This search looks for a crystal with a change in volume per atom of 2.442 %, within 0.090 %, among 12 lead-doped crystals. The change in volume per atom is calculated with PBEsol in VASP 6.6.1, one candidate at a time. Each candidate has a distance to the site's neighbours from earlier calculations. These values are collected in the following table.

| candidate | crystal structure | defect | mean distance to neighbours (Å) |
|---|---|---|---|
| RuSb2 | Pnnm | Pb-doped, cell of 24 atoms | 2.9188 |
| AlGa2P3 | P3m1 | Pb-doped, cell of 36 atoms | 2.6513 |
| In2O3 | R-3c | Pb-doped, cell of 30 atoms | 2.2949 |
| Ga2SbP | P3m1 | Pb-doped, cell of 36 atoms | 2.7911 |
| Al2Ga3SbAs4 | R3m | Pb-doped, cell of 30 atoms | 2.7428 |
| Li4TiO4 | Cmcm | Pb-doped, cell of 36 atoms | 2.0640 |
| ScGaIn2O6 | R3 | Pb-doped, cell of 40 atoms | 2.2807 |
| In2Ag3Sn | P4/mmm | Pb-doped, cell of 24 atoms | 3.1188 |
| Si | I4_1/amd | Pb-doped, cell of 32 atoms | 2.8595 |
| InAgSe2 | R-3m | Pb-doped, cell of 28 atoms | 2.9757 |
| AlGaInN3 | P3m1 | Pb-doped, cell of 36 atoms | 2.3082 |
| Ga2In5P7 | Imm2 | Pb-doped, cell of 28 atoms | 2.6904 |

The choice of candidates is guided by earlier results for lead-doped crystals. In these, the change in volume per atom is mostly smaller when the distance to the site's neighbours is larger.

The first candidate is Pb-doped RuSb2. Its change in volume per atom comes out as 0.818 %. This result is too low. The next candidate therefore has a smaller distance to the site's neighbours. It is Pb-doped AlGaInN3, with a distance to the site's neighbours of 2.3082 Å. Its result is 3.428 %. From the two latest results, a linear estimate puts the target at a distance to the site's neighbours of 2.5389 Å. The next candidate is Pb-doped AlGa2P3, whose distance to the site's neighbours is 2.6513 Å. The calculation gives 2.430 %. Its result matches the target of 2.442 % within the tolerance. This crystal is the one sought.